Here it is shown how the biaxial strain in the (0001) plane can be found at which the band gap of LaYAl2O6 (R32) equals 4.400 eV to within 0.009 eV. Each run is a calculation with LDA in CP2K. For the relaxation of the crystal structures, which was done before these calculations, PBE had been used. It should be kept in mind that runs are possible at -2.4, -1.6, -0.8 and 0 % and at no other settings.

The search is started at 0 %, where 4.575 eV is obtained. A value that is too high was found at the first setting, which lies at the edge of the available range. All remaining candidates are on one side of it. -1.6 % is therefore chosen, and the result is 4.482 eV.

From the last two runs, a straight line gives about -3.01 % for the target. The closest available setting, -2.4 %, is chosen, and 4.402 eV is found. The required accuracy has been reached, and the search is finished with three runs.